NaLiS2 (P3m1): determination of the biaxial strain in the (0001) plane required for a specified band gap

This memo sets out a search for the biaxial strain in the (0001) plane giving NaLiS2 (P3m1) a band gap of 1.093 eV within 0.004 eV, using PBEsol+D3 calculations in SIESTA. Runs are limited to 0, +0.5, +1 and +1.5 %, and no intermediate settings are available.

The first run, at +1 %, gives 1.120 eV. The value is above the target. With only one point the direction is unknown, so we tried 0 %, which gives 1.065 eV. A straight line through the last two runs reaches the target at about +0.51 %. The nearest available setting is +0.5 %, which gives 1.093 eV. That is close enough to the target, and the search stops at this point.